The aim is to locate the pressure for which the lattice parameter c of HfTi7Si7Ge (Pm) comes to 9.996 Å within 0.004 Å, using r2SCAN in VASP 6.6.1. The calculations can only be done at 0, 1.5, 3 and 4.5 GPa, not at values in between.

The first run, at 1.5 GPa, gives 10.051 Å.
Because pressure usually shortens the lattice parameters, a result that is too high points toward 3 GPa. Running that setting gives 10.023 Å.
Following a linear estimate based on the last two runs, the target lies near 4.4 GPa. The nearest available choice, 4.5 GPa, gives 9.996 Å.
The result is within the tolerance, which ends the search after three runs.